I search for the strain along a shortest lattice vector under uniaxial stress that gives Mo2SeS3 (single layer) a minimum direct gap of 1.54 eV, within 0.01 eV. The runs use PBE in FLEUR MaX-R8.1. The structures come from an earlier relaxation with r2SCAN, not with the method used here. I can run the calculations at -1.5, -0.75, 0, +0.75 and +1.5 % and at no other settings.

I start at 0 % and get 1.60 eV.

Too high so far, and one point does not show which way to move. A second run at +0.75 % gives 1.57 eV.

A straight line through the last two runs reaches the target at about +1.50 %. The nearest setting available is +1.5 %, and it gives 1.54 eV.

That is within the tolerance, and the search stops here.